### Tuning the density of SiGe (R-3m) by biaxial strain in the (0001) plane

At which biaxial strain in the (0001) plane does the density of SiGe (R-3m) reach 3.982 g/cm³, within 0.007 g/cm³? Calculations with Tersoff in LAMMPS answer this. Calculations can be run at -0.75, 0, +0.75 and +1.5 % only.

The first run, at 0 %, gives 3.931 g/cm³. The value so far is too low. Since stretching a crystal usually lowers its density, the next run uses −0.75 %, which gives 3.977 g/cm³. This meets the target within the tolerance. The search ends after two runs.